The question is which pressure gives Zn2GeSnN4 (Pc) a mean nearest-neighbour distance of 1.9139 Å, allowing a deviation of 0.0010 Å. I answer it with UPET, at the PET-OMat-S+D3(BJ) level. The available settings are limited to 0, 2.5, 5 and 7.5 GPa. No other settings can be run.

The first run, at 0 GPa, gives 1.9389 Å. I next try 2.5 GPa, because the current value is too high and pressure usually brings the atoms closer together. The run gives 1.9299 Å. From the last two runs, a straight line points to about 6.9 GPa. At 7.5 GPa, the nearest available setting, the result is 1.9135 Å. This is within the tolerance, so I stop here.